Which of 12 crystals of space group P6/mmm that contain silicon has an elastic constant C11 of 141.9 GPa, within 9.0 GPa? The elastic constant C11 is calculated with MACE-MPA-0 in MACE, one candidate at a time.

Previous calculations provide the following mean nearest-neighbour distance for the candidates.

\begin{tabular}{lr}
\hline
candidate & mean nearest-neighbour distance (Å) \\
\hline
CaZrNi6Si4 & 2.44 \\
ZrFe6Si6 & 2.40 \\
SrSi2 & 2.71 \\
GdRu3Si2 & 2.56 \\
NbCo6Si6 & 2.36 \\
YAg3Si2 & 2.77 \\
HfCo6Si6 & 2.36 \\
GdAg3Si2 & 2.77 \\
YMn6Si2Ge2Sn2 & 2.60 \\
YMn6Si4Ge2 & 2.49 \\
ZrCo6Si6 & 2.37 \\
VCo6Si6 & 2.36 \\
\hline
\end{tabular}

Earlier results for crystals of space group P6/mmm that contain silicon show that those with a larger mean nearest-neighbour distance mostly have a lower elastic constant C11. This guides the choice of candidates. The search starts with YMn6Si4Ge2, which gives 209.0 GPa. Above target, so the next candidate is GdRu3Si2, with a larger mean nearest-neighbour distance of 2.56 Å. It gives 244.7 GPa. With GdRu3Si2, the value moved away from the target instead of toward it. The mean nearest-neighbour distance is only a rough guide. The search proceeds. Since the value is above the target, the search moves to a larger mean nearest-neighbour distance. YAg3Si2, at 2.77 Å, yields 135.8 GPa. The search ends with this crystal.